Candidates from 9 crystals of two elements are calculated one by one with PBE in VASP until one has a bulk modulus of 181 GPa within 6 GPa.

Earlier calculations give the following values of mean nearest-neighbour distance for the candidates.

<table>
<tr><th>candidate</th><th>structure</th><th>mean nearest-neighbour distance (Å)</th></tr>
<tr><td>TcN</td><td>NiAs type</td><td>2.15</td></tr>
<tr><td>Ta2Si</td><td>antifluorite</td><td>2.62</td></tr>
<tr><td>NbAs</td><td>NiAs type</td><td>2.64</td></tr>
<tr><td>Ge3N4</td><td>I-43d</td><td>1.86</td></tr>
<tr><td>InS</td><td>Pnnm</td><td>2.54</td></tr>
<tr><td>Si9C</td><td>I-4</td><td>2.14</td></tr>
<tr><td>Te5Se</td><td>P2</td><td>2.77</td></tr>
<tr><td>NiGe</td><td>NiAs type</td><td>2.44</td></tr>
<tr><td>InBi</td><td>P4/nmm</td><td>3.16</td></tr>
</table>

Among crystals of two elements, a larger mean nearest-neighbour distance has mostly gone with a lower bulk modulus in earlier results. The choice is guided by this. We start with InBi, whose bulk modulus comes out as 31 GPa. Too low. The next candidate has a smaller mean nearest-neighbour distance: NbAs, at 2.64 Å, gives 158 GPa. A straight line through the last two results puts the target at a mean nearest-neighbour distance of about 2.55 Å. Of those left, InS (2.54 Å) comes nearest and gives 18 GPa. InS moved away from the target despite the rule of thumb, showing that the mean nearest-neighbour distance does not decide alone. The search continues. Since the result is too low, we turn to a smaller mean nearest-neighbour distance and take Ge3N4 (1.86 Å). It gives 179 GPa. This result is within tolerance of the target, so this is the crystal sought.